Target: a Debye temperature of 242.43 K, within 20.00 K. Candidates: 10 crystals of four elements. Method: PET-MAD-S 1.6 in UPET, one calculation at a time.

Each candidate has a known volume per atom from earlier work. The values are these:

| candidate | volume per atom (Å³) |
|---|---|
| Y2ScInN4 (C2/m) | 13.301 |
| Mg2CdHg2Te5 (C222) | 34.694 |
| ScV2N2Cl (P-6m2) | 12.233 |
| Y3Al2InN6 (Cm) | 14.599 |
| Al2GaBSb4 (Cm) | 26.158 |
| GaIn5SbAs5 (P3m1) | 28.521 |
| AlInSbN (Cm) | 20.099 |
| MgPb3Te2Se2 (R3m) | 30.028 |
| NbWSiC (P3m1) | 13.137 |
| HfSi3Ge2C2 (Cmm2) | 16.039 |

Earlier data on crystals of four elements help here. Those with a larger volume per atom tend to have a lower Debye temperature. So the volume per atom points to the next candidate.

The first candidate is Y3Al2InN6. Its Debye temperature comes out at 467.61 K.

Too high. Next comes a crystal with a larger volume per atom, Al2GaBSb4 (26.158 Å³). Result: 303.65 K.

Linear estimate from the last two results: a volume per atom of about 30.474 Å³. The nearest remaining candidate is MgPb3Te2Se2 (30.028 Å³). Result: 179.56 K.

From the last two results, a straight line gives a volume per atom of about 28.067 Å³. The candidate GaIn5SbAs5, at 28.521 Å³, is nearest. It gives 235.92 K.

That is close enough to 242.43 K. This crystal is the answer.